**Searching films with (11-20) faces for a crystal with a target maximum atomic spin moment**

I wanted to find which of 12 films with (11-20) faces has a maximum atomic spin moment of 3.124 μB, within 0.100 μB, calculating the maximum atomic spin moment for one candidate at a time with PBEsol in SIESTA. All structures used here had first been relaxed with PBE. For each candidate, the density of states near the Fermi level from earlier calculations is as follows.

```
candidate	crystal structure	film	DOS within 0.2 eV of the Fermi level (states/eV per atom)
TiMnSbAs(11-20)	P3m1	3.7 Å	0.5
Mn2TeS(11-20)	R3m	6.3 Å	0.5
FePd(11-20)	R-3m	5.4 Å	0.9
Fe3Co2Ni(11-20)	P-3m1	8.0 Å	0.9
AlCoAg(11-20)	P3m1	4.2 Å	0.9
FeSb(11-20)	NiAs type	4.0 Å	1.4
TiNbN2(11-20)	P-6m2	8.8 Å	0.6
MnCoS2(11-20)	R-3m	5.3 Å	0.7
CoCu(11-20)	WC type	3.7 Å	1.2
CoNiRu(11-20)	P3m1	5.2 Å	1.7
MnCoGe(11-20)	P6_3/mmc	8.2 Å	0.9
NiPd(11-20)	R-3m	5.4 Å	1.9
```

Earlier results for films with (11-20) faces link the two properties: a higher density of states near the Fermi level mostly means a smaller maximum atomic spin moment. I pick the candidate accordingly.

Starting candidate: NiPd(11-20), result 0.955 μB. The result is below the target. Next came FePd(11-20), with a lower density of states near the Fermi level of 0.9 states/eV per atom, which gave 3.153 μB. This crystal is the one I was looking for.